Question: which of these 15 crystals of space group Fm-3m reaches an effective electron mass of 0.33 mₑ, within 0.02 mₑ? I answer it by calculating candidates one by one with PBE in VASP. Here is the band gap of each candidate as known from earlier calculations.

```
candidate,band gap (eV)
RbKCd2F6,3.1
Cs2AgBiCl6,1.8
MgPb2TeO6,2.2
KPb2IO6,2.2
YPb2BiO6,1.9
SrCaHf2O6,3.7
BiF3,4.0
NaLaSn2O6,1.3
Cs2SiF6,6.9
SrCaTi2O6,1.8
Cs2PbF6,3.7
Ba2BiSbO6,1.6
Rb2SnCl6,2.5
SrCaZr2O6,3.3
Cs2AgSbI6,0.4
```

I choose using a trend from earlier results for crystals of space group Fm-3m: where the band gap is larger, the effective electron mass is mostly larger as well.

First I calculate Rb2SnCl6: 0.58 mₑ.

To bring the value down I need a smaller band gap, so I calculate NaLaSn2O6 (1.3 eV) and find 0.20 mₑ.

A linear estimate from the last two results gives a band gap of about 1.7 eV. The closest remaining candidate is Ba2BiSbO6 (1.6 eV), which yields 0.31 mₑ.

The result is within the tolerance, so this is the crystal I wanted.